**Finding the pressure that gives SrGeO3 (R32) the wanted lattice parameter a**

Which pressure gives SrGeO3 (R32) a lattice parameter a of 5.6628 Å, within 0.0100 Å? Calculations with MACE-MPA-0 in MACE settle this. We can run the calculations only at 0, 5, 10, 15 and 20 GPa.

We begin with 0 GPa, which gives 5.7848 Å.

With the value too high, we turn to 10 GPa, because pressure usually shortens the lattice parameters. This run gives 5.6638 Å. That hits the target. The search ends at 10 GPa with 5.6638 Å, after two runs.